The aim is to find the share of Se replaced by Te at which PdSe (NiAs type) has a lattice parameter a of 4.17 Å (tolerance 0.02 Å). Calculations were run with PET-OMat-S in UPET. The available settings are limited to 0, 16.7, 50, 83.3 and 100 %.

Run 1 is at 16.7 % and gives 3.92 Å.

This is too low, and a single run does not show which direction to take, so a second run is made at 83.3 %. It gives 4.17 Å.

The result falls within the tolerance, which completes the search.